At which strain along [001] under uniaxial stress does the volume per atom of YZrHf2 (Pmm2) reach 25.556 Å³, within 0.020 Å³? To answer this, calculations with revPBE in VASP are run at several settings. A run is possible at each of 0, +1.2, +2.4 and +3.6 %, and these are the only settings we can use.

The search opens with a run at 0 %, and the result is 25.079 Å³. The result up to this point is too low. It is known that stretching a crystal usually gives it more volume, so the setting has to be shifted accordingly, and with +2.4 % the calculation gives 25.402 Å³. Drawing a straight line through the two latest results, we expect the target near +3.5 %. We therefore run at +3.6 %, the closest setting available, and obtain 25.566 Å³. Since this is within the tolerance, no further runs are needed, and the search ends after three runs.

To close this part, the table below summarizes every run in the sequence in which it was carried out.

```
strain (%),volume per atom (Å³)
0,25.079
2.4,25.402
3.6,25.566
```